The question here is which biaxial strain in the (0001) plane sets the mean nearest-neighbour distance of Si3N4 (P31c) to 1.7219 Å, within 0.0020 Å, and we answer it with SevenNet-0+D3(BJ) calculations in SevenNet 0.13.0. Only the settings -2.4, -1.2, 0, +1.2 and +2.4 % are open to calculation.

The search begins at 0 %, where the result is 1.7307 Å. The current result is too high. It is known that stretching a crystal usually moves its atoms apart. The search accordingly steps to -1.2 %, where the value becomes 1.7231 Å. With this value inside the tolerance, no further run is needed.